# Minimum direct gap of TaNbO5 (C2/m) and the pressure required for a given value

Which pressure gives TaNbO5 (C2/m) a minimum direct gap of 2.027 eV, to a tolerance of 0.070 eV? Runs with PBEsol in VASP 6.6.1 settle the question. The settings open to calculation are restricted to 0, 1.5, 3 and 6 GPa.

The first calculation, at 0 GPa, yields 1.816 eV.

The search began at the end of the range. That first value was too low. So the remaining settings all lie on one side. Next comes 3 GPa, which gives 1.859 eV.

Since the last step helped but fell short, the setting is taken further, to 6 GPa, where the result is 2.198 eV.

The search ends without a setting within the tolerance. Neighbouring settings 3 GPa and 6 GPa give results on either side of 2.027 eV. Of these, 3 GPa is closer, with 1.859 eV. Interpolating linearly places the target at about 4.5 GPa.